Search for the strain along [100] under uniaxial stress that gives SiGe2SnO8 (Cmmm) a target band gap

The question is at which strain along [100] under uniaxial stress the band gap of SiGe2SnO8 (Cmmm) reaches 1.89 eV, within 0.01 eV. Calculations with PBEsol in Quantum ESPRESSO 7.5 answer it. Calculations can be performed at -1.5, -1, -0.5 and 0 % and at no other setting.

A first run at −0.5 % gives 1.82 eV. The value is too low. A single run cannot show the direction. So a second run is made at −1 %, giving 1.85 eV. Drawing a straight line through the last two runs puts the target at about −1.67 %. The run is made at −1.5 %, as close as possible. It gives 1.89 eV. This value is within the tolerance around the target of 1.89 eV. The search is complete after three runs.